Screening crystals that contain indium for a target volume per atom

The question is which of 11 crystals that contain indium has a volume per atom of 35.9 Å³, within 1.0 Å³. The volume per atom is calculated one candidate at a time with PBE in Quantum ESPRESSO 7.5. Below, the candidates are listed with their known mean atomic mass.

| candidate | mean atomic mass (u) |
|---|---|
| In2MoO6 (P4_2/mnm) | 46.8 |
| In4SbAs3 (P-43m) | 100.7 |
| TaIn6Mo (P4/mmm) | 120.7 |
| Al3GaIn2N6 (P31m) | 38.7 |
| Al2GaInO6 (P-6m2) | 33.5 |
| InSb (wurtzite) | 118.3 |
| Sc2GaInO6 (P-6m2) | 37.0 |
| In2SbAs (P3m1) | 106.6 |
| Cs2InBiBr5Cl (I4mm) | 102.5 |
| Al2Ga2InAs2P3 (Cm) | 55.1 |
| CsRbInAgCl6 (F-43m) | 65.4 |

Earlier results for crystals that contain indium show that those with a higher mean atomic mass mostly have a larger volume per atom. This trend guides the choice of candidates. The first candidate is In4SbAs3. Its volume per atom comes out as 31.3 Å³. Too low, so we move to a higher mean atomic mass. The candidate is InSb, at 118.3 u. The calculation yields 36.4 Å³. This is the crystal that was looked for. No further candidates need to be checked.